Calculations with PET-OMAD-S in UPET are used to find a thickness of a film with (11-20) faces for ZnCdSe2 (P3m1). At that setting, the mean nearest-neighbour distance should equal 2.450 Å within 0.001 Å. Only the settings 4.2, 6.3, 8.4 and 10.5 Å can be computed. Values between them are not available.

The first setting is 10.5 Å. It gives 2.461 Å.

The value from the first run is too high. That run used the outermost setting, so nothing lies further in that direction. We therefore turn to 8.4 Å, and obtain 2.450 Å. The target of 2.450 Å is thus met. The search required two runs.